A wanted energy of the first bright exciton for MoH3F3 (R3m) by adjusting the pressure

Sought: the pressure that brings the energy of the first bright exciton of MoH3F3 (R3m) to 3.324 eV, within 0.010 eV. Each run uses G0W0+BSE in VASP. The structures used here had earlier been relaxed with HSE06+D3. Only the settings 0, 4, 8 and 12 GPa are available for calculation, and no values in between can be run.

At 0 GPa, the first calculation gives 3.192 eV.

Since the first run already used an end setting and fell short, the remaining candidates all lie on one side of it. Of these, 8 GPa was tried next and gave 3.322 eV.

That result is within the tolerance, and the search stops after two runs.